The biaxial strain in the (11-20) plane required for a target minimum direct gap in ZnS (wurtzite)

A series of r2SCAN calculations with VASP was used to identify the biaxial strain in the (11-20) plane at which the minimum direct gap of ZnS (wurtzite) comes to 2.99 eV, within 0.01 eV. Prior to these calculations, the geometries were relaxed with PBEsol. Calculations are available only at the following settings: -3, -2, -1 and 0 %.

The first run, at 0 %, gives 2.89 eV.

A value below the target at the limiting setting restricted the search to the settings on the opposite side. Accordingly, -2 % was chosen for the second run, and it gave 2.96 eV.

A linear estimate from the last two results places the target near -2.9 %. At the closest available setting, -3 %, we obtain 2.99 eV.

This agrees with the target of 2.99 eV within the tolerance, and the search ends after three runs.